**Tuning the band gap of CdO (zinc blende) by share of Cd replaced by Mg**

At which share of Cd replaced by Mg does the band gap of CdO (zinc blende) come to 1.94 eV, within 0.20 eV? The question is addressed by calculations with r2SCAN0, carried out in VASP. The crystal structures were relaxed beforehand with PBEsol. Runs can be carried out at 0, 25, 50, 75 and 100 %, and at no other settings.

The first run, at 75 %, gives 4.67 eV.

The value is too high. Since one run alone does not indicate the direction, a second calculation follows at 100 %, yielding 6.40 eV.

A linear estimate based on the last two results gives about 36 %. At 25 %, the nearest available setting, the value is 2.81 eV.

Drawing a straight line through the two most recent results puts the target near 7 %. The closest setting that can be used, 0 %, yields 1.92 eV.

With this value inside the tolerance, no further runs are needed.

A complete record of the runs, in the order they were made, is given below.

```
share replaced (%)	band gap (eV)
75	4.67
100	6.40
25	2.81
0	1.92
```